**Choosing the strain along [0001] under uniaxial stress that gives AlGaIn2O6 (P-6m2) a target mean nearest-neighbour distance**

Problem: at which strain along [0001] under uniaxial stress does the mean nearest-neighbour distance of AlGaIn2O6 (P-6m2) reach 1.9920 Å, within 0.0010 Å? We answer this with PBE calculations in Quantum ESPRESSO. Calculations are available only at the following settings: 0, +1, +2 and +3 %.

A first calculation at 0 % returns 1.9837 Å. Physics tells us that stretching a crystal usually moves its atoms apart. With the current value too low, the search moves to +1 %, which gives 1.9900 Å. That step went the right way but not far enough, so the next run is at +3 %, further on. It gives 2.0006 Å. Since the target falls between the values at +1 % and +3 %, the next run is at +2 %, between the two. The result is 1.9956 Å. Between the neighbouring settings +1 % and +2 % lies the target, 1.9920 Å, but neither result is within the tolerance. The search therefore ends without a match. The closest is +1 %, giving 1.9900 Å. Interpolating in a straight line gives about +1.4 %.